## Screening crystals that contain chlorine for a given band gap

Target: a band gap of 0.531 eV, within 0.070 eV. Candidates: 9 crystals that contain chlorine. Method: PBE+U in VASP 6.6.1, one candidate per run. The structures used here come from a prior relaxation with PBEsol.

The mean atomic mass of every candidate is already known and is listed below.

```
candidate      structure  mean atomic mass (u)
Cu2Ag3Cl5           C2/m                 62.80
CuPb2H4Cl2O4        P4mm                 47.45
Cs2InCuCl6         Fm-3m                 65.69
Cs2CuBiCl6         Fm-3m                 75.10
CuCl            I4_1/amd                 49.50
PrBi2ClO4         P4/mmm                 82.29
Cs2YCuCl6          Fm-3m                 63.10
Cs2AlCuCl6         Fm-3m                 56.90
CuPb2H4BrClO4       P4mm                 50.87
```

Among crystals that contain chlorine, a higher mean atomic mass has mostly gone with a smaller band gap in earlier results. The search uses this as a guide.

The search starts with CuCl, which gives 2.340 eV. Above target, so the next candidate is Cs2CuBiCl6, with a higher mean atomic mass of 75.10 u. It gives 1.561 eV. This is too high, so the next candidate has a higher mean atomic mass: PrBi2ClO4, with 82.29 u. It gives 0.486 eV. The crystal meets the criterion, so no further candidate is needed. Total: three runs.